**Matching a target effective electron mass within crystals of space group Pm**

We search 11 crystals of space group Pm for an effective electron mass of 0.155 mₑ within 0.020 mₑ, computing one candidate at a time with PBEsol in Quantum ESPRESSO. We start from known values. The next table gives the minimum direct gap of each candidate from earlier work.

```
candidate,minimum direct gap (eV)
AlGa4In3N8,0.8
CsNaH2O2,2.6
Zn2AlGa2InO8,1.5
K2PNO6,3.1
Mg2ZnCdSe4,1.3
Y3Sc2InN6,0.5
Ge2SnN4,1.1
ZnCd3Te4,0.7
Al2Ga2AsP3,1.3
MgZnGa2In2O8,1.7
Ga6SbAsP4,0.4
```

Among crystals of space group Pm, those with a larger minimum direct gap mostly have a larger effective electron mass in earlier results, and this guides our choice.

1. First you compute K2PNO6 and get 1.724 mₑ.
2. The value is too high. Next is Ga6SbAsP4, whose minimum direct gap of 0.4 eV is smaller, and the result is 0.077 mₑ.
3. From a linear estimate, the target sits at a minimum direct gap of about 0.5 eV. Y3Sc2InN6, with 0.5 eV, is the nearest candidate left and gives 0.244 mₑ.

None of the untried candidates has a minimum direct gap between 0.4 eV and 0.5 eV, the range that the results and the search rule point to. The search therefore ends without a match after three runs. The closest value comes from Ga6SbAsP4: 0.077 mₑ.